The 9 crystals of four elements are searched for a band gap of 2.8 eV, within 0.2 eV, by calculating one candidate at a time with HSE06 in VASP. Before these calculations, each structure was relaxed with r2SCAN. Known mean atomic mass of the candidates:

```
candidate,mean atomic mass (u)
Sr2Ti3PbO9 (P4/mmm),44.67
SiGeSn2O8 (C2/m),38.84
MgZnSi2O6 (C2/c),24.18
Y2CdP2Br2 (R3m),73.14
MgSc4ZnSe8 (F-43m),64.38
Cu2Ag2TeSe (P4mm),91.57
Sr6BiAsN2 (Fm-3m),83.76
Ba2ZnWSe6 (Fm-3m),99.77
LaYSc2O6 (P4/mmm),41.37
```

Among crystals of four elements, those with a higher mean atomic mass have mostly had a smaller band gap in earlier results, and the choice of candidates follows this. The search starts with Cu2Ag2TeSe, whose band gap comes out as 0.0 eV. Since the value is too low, the search moves to a lower mean atomic mass: MgSc4ZnSe8 (64.38 u), giving 1.5 eV. The last two results, joined by a straight line, reach the target at a mean atomic mass of about 40.82 u. Of the remaining crystals, LaYSc2O6 with 41.37 u is closest. It gives 4.0 eV. A straight line through the last two results puts the target at a mean atomic mass of about 52.41 u. Of those left, Sr2Ti3PbO9 comes nearest (44.67 u) and gives 3.2 eV. Mean atomic mass of the wanted crystal, as inferred from the results and the search rule: between 44.67 u and 64.38 u. No untried candidate lies in this range, so the search stops here. The closest value, 3.2 eV, belongs to Sr2Ti3PbO9.